The aim is to find the biaxial strain in the plane normal to [001] for which BaF2 (fluorite) has a volume per atom of 19.98 Å³, with a tolerance of 0.02 Å³. Each run is a calculation with PBE in the unnamed code. Calculations are available only at the following settings: -2.59, -1.43, -1.16 and 0 %.

We start at -2.59 %, which gives 19.71 Å³. We know that stretching a crystal usually gives it more volume. With the value too low, the next run uses -1.43 % and gives 19.98 Å³. With 19.98 Å³ at -1.43 %, the target of 19.98 Å³ is met, after two runs.